## Crystals of space group P422 screened by formation energy

Aim: to find which of 14 crystals of space group P422 has a formation energy of −0.34 eV/atom, within 0.02 eV/atom. The formation energy is calculated with PET-OMat-S in UPET, one candidate at a time. The table below lists the mean nearest-neighbour distance of each candidate, taken from earlier calculations.

```
candidate   mean nearest-neighbour distance (Å)
ZrWTe8                                   2.8768
TaSnS8                                   2.2336
NbSbTe8                                  2.9407
TaVS8                                    2.2408
In8CoCuPd2                               2.7751
HfWTe8                                   2.8747
TaNbS8                                   2.2477
NiPtRh2Pb8                               2.9269
TiWTe8                                   2.8514
Al8CoCu2Rh                               2.4978
ZrWSe8                                   2.5811
Hf8Al3Ge                                 2.7966
ZrMoTe8                                  2.8801
Ta8Ni3Pt                                 2.5706
```

Earlier work on crystals of space group P422 shows that a larger mean nearest-neighbour distance is mostly found together with a higher formation energy, and this is used to direct the search. The search starts with Ta8Ni3Pt, which gives −0.29 eV/atom. The result exceeds the target. The next candidate therefore has a smaller mean nearest-neighbour distance: Al8CoCu2Rh (2.4978 Å), which gives −0.35 eV/atom. The crystal sought has thus been found, and the search is complete.